For AlN (P6_3/mmc), the band gap should reach 4.54 eV, give or take 0.02 eV. The setting varied is the biaxial strain in the (10-10) plane, and each run uses G0W0@PBE in VASP. Before these calculations, all structures had been relaxed with PBE. Runs are available only at the following settings: -1.5, -0.75, 0, +0.75 and +1.5 %.

At 0 %, the starting point, the result is 4.74 eV.
The value is above the target, and a single run cannot tell the direction. A second run at −1.5 % gives 4.93 eV.
The last two runs, joined by a straight line, give an estimate of about +1.58 %. The next run therefore goes to +1.5 %, the nearest available setting, giving 4.54 eV.
That is within the tolerance, so the search ends here.